# Setting the lattice parameter a of PbTe (rock salt) through the share of Te replaced by Se

You want to know what share of Te replaced by Se brings the lattice parameter a of PbTe (rock salt) to 6.26 Å, give or take 0.02 Å. I find out with LDA in CP2K 2026.2. The available runs cover 0, 25, 50, 75 and 100 %, with nothing in between.

I start at 50 % and get 6.19 Å.

That is too low, and one run does not tell me which way to go, so I make a second run at 0 %. It gives 6.35 Å.

A straight line through the last two runs reaches the target at about 28 %. The nearest setting available is 25 %, and it gives 6.27 Å.

That result is close enough to 6.26 Å, and the search ends after three runs.